At which biaxial strain in the (0001) plane does the density of La2LuYO6 (P3m1) reach 7.469 g/cm³, within 0.007 g/cm³? I answer this with PBEsol calculations in VASP 6.6.1. I can only run the calculations at -2.25, -1.5, -0.75 and 0 %, so the answer must be picked from these settings.

My first run, at 0 %, gives 7.373 g/cm³.

The value so far is too low. Since stretching a crystal usually lowers its density, I know which side to search on, and I try -1.5 % next. It gives 7.469 g/cm³.

This meets the target of 7.469 g/cm³ within the tolerance, and the search stops.